Among 13 crystals of space group I-4m2, which one has a Debye temperature of 158 K to within 10 K? We calculate the Debye temperature with PET-MAD-S 1.6 in UPET, taking one candidate at a time.

For each candidate, the volume per atom is already known from earlier calculations, and we list it below.

<table>
<tr><th>candidate</th><th>volume per atom (Å³)</th></tr>
<tr><td>GaIn2P3</td><td>23.80</td></tr>
<tr><td>In2AgBiSe2</td><td>31.26</td></tr>
<tr><td>AlGa4Sb5</td><td>29.04</td></tr>
<tr><td>AlB2As3</td><td>16.53</td></tr>
<tr><td>Si4SnC5</td><td>11.38</td></tr>
<tr><td>Y2ScInN4</td><td>13.40</td></tr>
<tr><td>Al8Sb4AsP3</td><td>25.07</td></tr>
<tr><td>In2CuPS2</td><td>22.64</td></tr>
<tr><td>GaIn2N3</td><td>14.08</td></tr>
<tr><td>GaIn2As2P</td><td>25.63</td></tr>
<tr><td>GaIn2As3</td><td>26.50</td></tr>
<tr><td>Al2GaAsN2</td><td>14.05</td></tr>
<tr><td>MgZn4Te3Se2</td><td>26.89</td></tr>
</table>

To guide the choice, we rely on earlier results for crystals of space group I-4m2: in these, a larger volume per atom is mostly found together with a lower Debye temperature.

We begin with GaIn2As3, whose Debye temperature comes out at 261 K. Since the value is too high, we choose AlGa4Sb5, which has a larger volume per atom of 29.04 Å³. The calculation yields 247 K. This is too high, so the next candidate should have a larger volume per atom. We take In2AgBiSe2, with a volume per atom of 31.26 Å³, and obtain 152 K. With this value inside the tolerance, the search is complete after three runs, and this crystal is the one sought.